# Which of the crystals that contain barium meets a target elastic constant C12

Calculations with SevenNet-l3i5 in SevenNet 0.13.0 search 9 crystals that contain barium for an elastic constant C12 of 77 GPa, within 2 GPa, one candidate at a time.

The table below collects the formation energy of every candidate, taken from earlier calculations.

```
candidate           structure  formation energy (eV/atom)
BaFe2AsP                 I4mm                     -0.7320
Ba2ZrRuO6               Fm-3m                     -2.4977
BaSrHf2O6              P4/mmm                     -3.3753
BaSr5GaBiO2            P4/mmm                     -1.4187
BaPbO3       cubic perovskite                     -1.6820
Ba2SrHf3O9             P4/mmm                     -3.3773
Ba2SrZr3O9             P4/mmm                     -3.2184
BaHF             half-Heusler                     -2.1979
BaSrIrO4                 I4mm                     -1.8875
```

For crystals that contain barium, earlier results link a higher formation energy to a lower elastic constant C12 in most cases, and the search relies on this link.

The search starts with BaSr5GaBiO2, whose elastic constant C12 comes out at 22 GPa.

That is too low, so the next candidate has a lower formation energy: Ba2SrHf3O9, at -3.3773 eV/atom. It gives 82 GPa.

The last two results, joined by a straight line, reach the target at a formation energy of about -3.2141 eV/atom. Next comes Ba2SrZr3O9, the closest left at -3.2184 eV/atom, which gives 78 GPa.

This matches the target of 77 GPa, and the search stops after three runs.